To find the thickness of a film with (110) faces that brings the electron affinity of AgGaS2 (I-42d) to 4.169 eV (within 0.020 eV), a series of r2SCAN calculations was run in VASP. Only the following settings can be checked: 6, 8, 10 and 12 Å.

First, at 6 Å: 3.810 eV.

Run one was made at the end of the range and returned too low a value. That leaves settings on one side only. 8 Å comes next and gives 4.055 eV.

The last step went the right way but not far enough, so 10 Å, further on, is next. It gives 4.094 eV.

Continuing in the same direction to 12 Å yields 4.163 eV.

This lies within tolerance of the target of 4.169 eV, and the search ends after four runs.